We look among 14 antimony-doped crystals for one with a maximum gap near the Fermi level of 1.274 eV, within 0.070 eV. Each candidate is calculated separately with PBE in VASP. Previous calculations have already given the distance to the site's neighbours of all candidates, summarised below.

```
candidate	crystal structure	defect	mean distance to neighbours (Å)
Zr2TiSiO8	I-4m2	Sb-doped, cell of 48 atoms	1.971
SnSiO4	C222_1	Sb-doped, cell of 24 atoms	2.004
BaSrZrHfO6	I-4	Sb-doped, cell of 40 atoms	2.148
ZrHfTi2O8	Imm2	Sb-doped, cell of 36 atoms	2.092
TiSi2SnO8	Immm	Sb-doped, cell of 36 atoms	2.038
Si5Ge	C2/m	Sb-doped, cell of 24 atoms	2.599
HfSn3O8	Cmmm	Sb-doped, cell of 24 atoms	2.111
Si3GeO8	Immm	Sb-doped, cell of 48 atoms	2.047
ZnCdTe2	P-4m2	Sb-doped, cell of 32 atoms	3.019
ZnTe	zinc blende	Sb-doped, cell of 32 atoms	2.604
Al2In3P5	R3m	Sb-doped, cell of 30 atoms	2.706
AlGa4As4P	R3m	Sb-doped, cell of 30 atoms	2.615
Si2PbN4	I-42d	Sb-doped, cell of 28 atoms	2.011
MgCd2S3	I-4m2	Sb-doped, cell of 30 atoms	2.777
```

For antimony-doped crystals, earlier results suggest a simple rule: a larger distance to the site's neighbours usually means a smaller maximum gap near the Fermi level. We let this rule steer the search. The first calculation, for Sb-doped Si3GeO8, gives 2.280 eV. That is too high, so the next candidate has a larger distance to the site's neighbours: Sb-doped AlGa4As4P, with 2.615 Å. It gives 0.319 eV. With the value too low, the next choice is Sb-doped HfSn3O8, which has a smaller distance to the site's neighbours of 2.111 Å and gives 1.058 eV. The result is below target, so Sb-doped ZrHfTi2O8, with a smaller distance to the site's neighbours of 2.092 Å, is next. It gives 1.813 eV. The search ends here without a match. From the results so far and the rule we used to guide the search, the crystal we want should have a distance to the site's neighbours between 2.092 Å and 2.111 Å, but none of the untried candidates falls in that range. The closest result was that of Sb-doped HfSn3O8, at 1.058 eV.